**Screening crystals of space group P6_3mc for a chosen band gap**

Among 10 crystals of space group P6_3mc, one with a band gap of 1.267 eV, within 0.040 eV, is sought. Candidates are calculated one at a time with HSE06 in PySCF 2.15.1. All structures used here had previously been relaxed with PBE+D3(BJ).

Already known for each candidate is the mean atomic mass, listed as follows.

| candidate | mean atomic mass (u) |
|---|---|
| MoSeS | 69.0 |
| WSeS | 98.3 |
| In2SbI | 119.6 |
| BiTeF | 118.5 |
| VBiC2 | 71.0 |
| BiTeCl | 124.0 |
| SnSe2 | 92.2 |
| SnSeS | 76.6 |
| HfSeS | 96.5 |
| VSbC2 | 49.2 |

Since earlier results for crystals of space group P6_3mc mostly pair a higher mean atomic mass with a larger band gap, the search is steered accordingly.

First, MoSeS is calculated, giving 1.184 eV. The result is too low, which points to a higher mean atomic mass. The next candidate is therefore VBiC2, with a mean atomic mass of 71.0 u, and it gives 0.361 eV. The rule of thumb fails for VBiC2, whose result moved away from the target, so more than the mean atomic mass is at work. The search goes on. Since the result is too low, BiTeCl is taken next, with its higher mean atomic mass of 124.0 u. It gives 1.682 eV. Too high. Moving to a lower mean atomic mass, the next candidate is WSeS (98.3 u), which gives 1.288 eV. This crystal is therefore the one sought, found after four runs.